Screening of crystals of four elements for a target band gap

The task was to find which of 8 crystals of four elements has a band gap of 1.50 eV, within 0.04 eV. The band gap was calculated for one candidate at a time with vdW-DF3-opt2 in Quantum ESPRESSO. Before these calculations, all structures were relaxed with PBEsol.

The mean atomic mass was known for each candidate in advance:

| candidate | mean atomic mass (u) |
|---|---|
| NbAu3Te3Se (R3m) | 143.20 |
| NbAg3Te3Se (R3m) | 109.79 |
| InSbTe2S (Cm) | 104.77 |
| GaAg2BTe4 (I-4) | 100.83 |
| BiSbTe2S (Cm) | 123.60 |
| Li3NbTe3Se (R3m) | 71.94 |
| GaAg2BSe4 (I-4) | 76.52 |
| NbCu3Te3Se (R3m) | 93.16 |

Previous results for crystals of four elements had shown that a higher mean atomic mass was mostly accompanied by a smaller band gap, and the next pick was based on this. A first calculation for GaAg2BTe4 returned 0.71 eV. With the result too low, the search moved to a lower mean atomic mass: GaAg2BSe4 (76.52 u), which gave 0.81 eV. To bring the value up, a lower mean atomic mass was needed. Li3NbTe3Se, at 71.94 u, was calculated and returned 1.47 eV. This crystal satisfied the criterion, and the search was closed.